For TiSe2 (single layer), we search for the share of Ti replaced by Zr at which the mean nearest-neighbour distance equals 2.555 Å within 0.010 Å. All runs use GFN1-xTB in tblite. The set of possible settings consists of 0, 33.3, 66.7 and 100 % and nothing in between.

A first run at 33.3 % returns 2.529 Å. That is too low, and one run does not show which way to go, so we try 66.7 %. It gives 2.592 Å. Neither 33.3 % nor 66.7 % gives a result within the tolerance, although the target 2.555 Å lies between them and no setting exists in between. The best available choice is 33.3 %, with 2.529 Å. A linear estimate puts the target near 47 %.